**Finding the pressure that gives In2PI (P-6m2) the wanted mean nearest-neighbour distance**

Here's the question: at which pressure does the mean nearest-neighbour distance of In2PI (P-6m2) reach 2.8032 Å, to within 0.0020 Å? We answer it with rev-vdW-DF2 calculations in VASP. Here the choice is fixed in advance: a run is possible at 0, 1, 2 and 4 GPa and at no other setting.

Starting with 4 GPa, the result is 2.7719 Å. With the value too low, and given that pressure usually brings the atoms closer together, the next setting to try is 1 GPa. It gives 2.8024 Å. That is within the tolerance, so we stop.